The thickness of a film with (0001) faces is sought at which LiNbO3 (R-3) has a mean nearest-neighbour distance of 1.922 Å, to within 0.002 Å. The mean nearest-neighbour distance is calculated with CHGNet 0.3.0+D3(BJ) using the chgnet package. Runs can be performed at 4.7, 9.4, 14.2 and 18.9 Å, and at no other setting.

The search starts at 18.9 Å, with a result of 1.933 Å. The first run used the extreme setting at one end of the available range, and its value was already too high. Only settings on one side of it could therefore bring the value down, and the next run used 14.2 Å, which gave 1.929 Å. Moving further in the same direction, the next run at 9.4 Å gives 1.921 Å, since the last step was not sufficient. This is within the tolerance, and the search was stopped after three runs.